# Biaxial strain in the (0001) plane as a means of fixing the in-plane stress of MoSnS4 (P-6m2)

Aim: to find the biaxial strain in the (0001) plane at which the in-plane stress of MoSnS4 (P-6m2) reaches 2.32 GPa, within 0.50 GPa. Method: LDA calculations in GPAW. Only the settings -2, -1, +1 and +2 % are available for the calculations.

Run 1, at -1 %, gives -2.63 GPa. At this stage the result is too low, and more stretching needs more tensile stress. Setting +2 % is therefore run next. It gives 4.61 GPa. A straight line through the last two runs reaches the target at about +1.1 %. The nearest available setting is +1 %, which gives 2.34 GPa. The result agrees with the target of 2.32 GPa to within the tolerance, so the search is complete after three runs.